Among 8 crystals that contain cadmium, a crystal with a formation energy of -0.370 eV/atom, within 0.030 eV/atom, is sought. Candidates are calculated one after another with PBEsol, using SIESTA 5.4.2. The following table gives, for each candidate, the volume per atom taken from earlier calculations.

```
candidate,structure,volume per atom (Å³)
Mg3Cd2Se2S3,R3m,25.36
Cd4TeSeS2,I-4,27.37
Cd4Te3Se,P6_3mc,33.16
Cd3As2,Pn-3m,25.15
HgCdSe2,R3m,28.17
CaMg2CdI2N2,Cmm2,24.51
CdF2,fluorite,13.09
Zn3CdSe2S2,R3m,22.54
```

The choice of the next candidate is guided by earlier results for crystals that contain cadmium, in which a larger volume per atom is mostly accompanied by a higher formation energy.

Beginning with Cd4TeSeS2, the calculation yields a formation energy of -0.529 eV/atom. Since the value falls short of the target, the next candidate should have a larger volume per atom. The calculation for HgCdSe2, whose volume per atom is 28.17 Å³, gives -0.383 eV/atom. This lies within the tolerance, and the crystal is accordingly the one being looked for.